**Finding the biaxial strain in the (100) plane that gives BaTeCNCl (P2_1/m) a desired band gap**

At which biaxial strain in the (100) plane does the band gap of BaTeCNCl (P2_1/m) come to 2.64 eV, within 0.02 eV? We settle this by calculations with PW91 in SIESTA 5.4.2. Before these calculations, all structures were relaxed with PBE. Calculations are available only at the following settings: -2.4, -1.2, 0, +1.2 and +2.4 %.

A first calculation at 0 % yields 2.73 eV. The value is too high, and the direction to move is not yet known, so a second run follows at +1.2 %. It yields 2.81 eV. Following a straight line through the previous two results leads to about −1.3 %, so the next run is at −1.2 %. It gives 2.65 eV. Since this agrees with 2.64 eV within the tolerance, the search is complete after three runs.